The task is to pick from 9 crystals of space group I-4m2 the one whose band gap is 1.40 eV, to within 0.05 eV. Each candidate in turn is calculated with r2SCAN+D3(BJ), using GPAW 26.7.0. The table below shows the formation energy of each candidate, as found in earlier calculations.

| candidate | formation energy (eV/atom) |
|---|---|
| Ga3As2P | -0.457 |
| Al2GaSbAs2 | -0.395 |
| Al3As2P | -0.642 |
| Al2InAs2P | -0.544 |
| AlSb | 0.103 |
| Al2GaAs2P | -0.586 |
| In3As2P | -0.371 |
| Ge2CO2 | -0.779 |
| Al2BAs2P | -0.314 |

For crystals of space group I-4m2, earlier results show that a higher formation energy mostly goes with a smaller band gap. This guides the choice.

1. Starting with Al2BAs2P, we obtain 1.09 eV.
2. Since the value is too low, the next candidate has a lower formation energy. That is Ga3As2P, with -0.457 eV/atom. Its result is 1.47 eV.
3. A linear estimate from the last two points gives a formation energy of about -0.431 eV/atom. Of those left, Al2GaSbAs2 comes nearest, with -0.395 eV/atom. It gives 1.41 eV.

So this crystal is the one. The search took three runs.